We want the biaxial strain in the (001) plane at which Sr2TiO4 (I4/mmm) has a volume per atom of 13.01 Å³, to within 0.03 Å³. To find it we run PBEsol in Quantum ESPRESSO 7.5 at several settings. The setup allows runs at -3, -2, -1 and 0 % and at nothing in between.

The first run, at 0 %, gives 13.39 Å³.

The current result is too high. It helps to recall that stretching a crystal usually gives it more volume. Following that, we moved to -2 %, with a result of 13.03 Å³.

That is close enough to 13.01 Å³ to count, so the search ends after two runs.